Which of 16 crystals that contain nitrogen has a density of 11.442 g/cm³ within 0.300 g/cm³? Candidates are calculated one after the other with r2SCAN in VASP 6.6.1.

For all candidates the mean atomic mass is available in advance:

```
candidate  structure  mean atomic mass (u)
Al2PN             Cm                 24.74
Nb2V2CN3        P4mm                 42.72
AlBPN            R3m                 20.69
Nb2CN         P4/nmm                 52.96
MgZn3C4N8       R-3m                 23.78
Al2B4P5N        C222                 22.17
ZnGe2SnN4         Cm                 48.17
TiAlN          I-4m2                 29.62
Ga6AsN5           Cm                 46.94
Al6PN5          P3m1                 21.91
HfNb5N6          R32                 60.59
Ti2N2O            Cc                 27.95
WMo3N2          C2/m                 83.28
Hf3MoN4         Imm2                 85.93
Ti3Nb2N5      I4/mmm                 39.94
AlGa2N3         Imm2                 34.74
```

Earlier results for crystals that contain nitrogen show that those with a higher mean atomic mass mostly have a higher density. This guides the choice of candidates.

1. TiAlN is calculated first and gives 4.161 g/cm³.
2. The result falls short of the target. The next candidate has a higher mean atomic mass: WMo3N2 (83.28 u), which gives 11.387 g/cm³.

This crystal is the one sought, and the search ends.